### Finding the pressure that gives Ta (bcc) a chosen volume per atom

In this part I wanted to find out at which pressure the volume per atom of Ta (bcc) reaches 17.7 Å³, within 0.1 Å³. To answer this I ran calculations with r2SCAN in VASP. My calculations are limited to the settings 0, 5, 10 and 20 GPa.

I began with a run at 0 GPa, which gave 18.1 Å³. Because pressure lowers the volume per atom, and my value was too high, I tried 5 GPa next and obtained 17.7 Å³. Because this result is within the tolerance of the target, I did not need any further runs.